The question is which of 12 films with (11-20) faces has a surface energy of 0.68 J/m², within 0.08 J/m². We calculate the surface energy with MACE-MPA-0 in MACE, one candidate at a time. So before starting, here is the mean nearest-neighbour distance of each candidate, as found in earlier calculations.

| candidate | crystal structure | film | mean nearest-neighbour distance (Å) |
|---|---|---|---|
| Sb(11-20) | R-3m | 10.9 Å | 2.871 |
| TiCrC2(11-20) | R-3m | 8.8 Å | 1.992 |
| CdS(11-20) | wurtzite | 8.4 Å | 2.519 |
| TaNbCN(11-20) | P3m1 | 8.9 Å | 2.145 |
| Al2InP3(11-20) | P3m1 | 8.0 Å | 2.373 |
| Zn3CdO4(11-20) | P3m1 | 8.2 Å | 1.984 |
| TiO(11-20) | WC type | 8.4 Å | 2.067 |
| LaYSb2(11-20) | R-3m | 9.0 Å | 3.076 |
| Ti6NO2(11-20) | P-31m | 10.2 Å | 2.040 |
| AlAuO2(11-20) | P6_3/mmc | 4.4 Å | 1.885 |
| In3AsP2(11-20) | P3m1 | 10.5 Å | 2.565 |
| NbAlN2(11-20) | P-3m1 | 5.8 Å | 1.970 |

We can lean on what is known for films with (11-20) faces. There, those with a larger mean nearest-neighbour distance have mostly shown a lower surface energy, and this guides the choice. Let's begin with Sb(11-20). Its surface energy is 0.38 J/m². The value is below the target, so we move to In3AsP2(11-20), with its smaller mean nearest-neighbour distance of 2.565 Å. It gives 0.52 J/m². Using a straight line through the two latest results, we'd want a mean nearest-neighbour distance of about 2.215 Å. Among those left, TaNbCN(11-20) is nearest at 2.145 Å, and its result is 2.39 J/m². A straight line through the last two results puts the target at a mean nearest-neighbour distance of about 2.529 Å. Of the crystals left, CdS(11-20) comes nearest with 2.519 Å, and it gives 0.28 J/m². A linear estimate from the last two results points to a mean nearest-neighbour distance of roughly 2.448 Å. So we take Al2InP3(11-20), whose mean nearest-neighbour distance is 2.373 Å, and get 0.67 J/m². That meets the target of 0.68 J/m² within the tolerance, so this crystal is the answer. The search took five runs.